Choice of strain along [001] under uniaxial stress for a required volume per atom in TiVCo2Si2 (Pmc2_1)

Task: find the strain along [001] under uniaxial stress at which the volume per atom of TiVCo2Si2 (Pmc2_1) reaches 12.45 Å³, within 0.01 Å³. Calculations use PBE in VASP. Runs are possible at -2.4, -1.2, 0, +1.2 and +2.4 % only.

We begin at +2.4 % and get 12.65 Å³.

It is known that stretching a crystal usually gives it more volume. The value is too high, so +1.2 % is the next setting. It gives 12.58 Å³.

A straight line through the last two runs reaches the target at about -1.0 %. The nearest available setting is -1.2 %. It gives 12.45 Å³.

This falls within the tolerance, and the search is done.